Aim of this experiment: find, among 16 nitrogen-doped crystals, one with a substitution energy of 3.50 eV (tolerance 0.20 eV). Method: SevenNet-0 in SevenNet 0.13.0, one candidate after the other. The following table gives, for each candidate, the change in volume per atom as found in earlier calculations.

```
candidate  crystal structure                                                              defect  change in volume (%)
Ba2TiNbO6             P4/mmm                                           N-doped, cell of 30 atoms                  0.80
TiO2                    Pbcn                                           N-doped, cell of 24 atoms                  0.99
YAgO2               P6_3/mmc                                           N-doped, cell of 32 atoms                  0.02
SrTiO3                I4/mcm                                           N-doped, cell of 40 atoms                  0.63
YScTa2O8                  P2                                           N-doped, cell of 24 atoms                  1.29
Ca2PtO4                 Pbam                                           N-doped, cell of 28 atoms                  0.53
Hf3TiC4                 R-3m                                           N-doped, cell of 32 atoms                 -0.37
MgCu2O3                 Pmmn                                           N-doped, cell of 48 atoms                 -0.27
ZnBe3O4                 Amm2                                           N-doped, cell of 32 atoms                  0.74
YC2                   I4/mmm                                           N-doped, cell of 24 atoms                 -1.19
ZrGeO4                  F222  N-doped, +1.5% biaxial strain in the (110) plane, cell of 30 atoms                  0.31
Mg3Zn5O8                  Pm                                           N-doped, cell of 32 atoms                  0.09
SiGeO4                  Cmmm                                           N-doped, cell of 24 atoms                  1.00
ZrHfGe2O8                I-4                                           N-doped, cell of 24 atoms                  0.79
Ta2O5                   Cmmm                                           N-doped, cell of 28 atoms                  0.52
SnSiO4                  Cmmm                                           N-doped, cell of 24 atoms                  1.14
```

Among nitrogen-doped crystals, a larger change in volume per atom mostly goes with a higher substitution energy, as earlier results show. We use this to choose which candidate to calculate.

The first calculation, for N-doped Hf3TiC4, gives -2.09 eV. We are below the target and go to a larger change in volume per atom: the calculation for N-doped SnSiO4, with a change in volume per atom of 1.14 %, yields 4.53 eV. A straight line through the two latest points gives a change in volume per atom of about 0.91 %. The nearest candidate left is N-doped TiO2 (0.99 %), which gives 4.38 eV. The last two results, on a straight line, point to a change in volume per atom of roughly 0.11 %. Among those left, N-doped Mg3Zn5O8 is closest (0.09 %). Result: 4.18 eV. That is too high, so a crystal with a smaller change in volume per atom is next: N-doped YAgO2, with a change in volume per atom of 0.02 %. It gives 4.47 eV. The result for N-doped YAgO2 moved away from the target, against the rule of thumb. So the change in volume per atom is not all that counts. We continue the search. Since we are above the target, we move to a smaller change in volume per atom. N-doped MgCu2O3, at -0.27 %, gives 3.43 eV. This value matches the target of 3.50 eV, so the crystal is the one sought, and we stop here.